The question was at which share of Au replaced by Pd the lattice parameter a of Au (bcc) would come to 3.302 Å, with a tolerance of 0.008 Å. Calculations with PBE in VASP 6.6.1 were used to answer it. Runs could be carried out only at 0, 25, 50, 75 and 100 %.

At 25 %, the first calculation gave 3.261 Å. The value was below the target. Since a single run gave no direction, we tried 50 % next, which gave 3.219 Å. From the last two runs, a linear estimate placed the target near 1 %. We used the closest available setting, 0 %, and obtained 3.304 Å. This was within the tolerance, and the search ended there.

The table below lists all runs described above, in the order in which they were made.

```
share replaced (%),a (Å)
25,3.261
50,3.219
0,3.304
```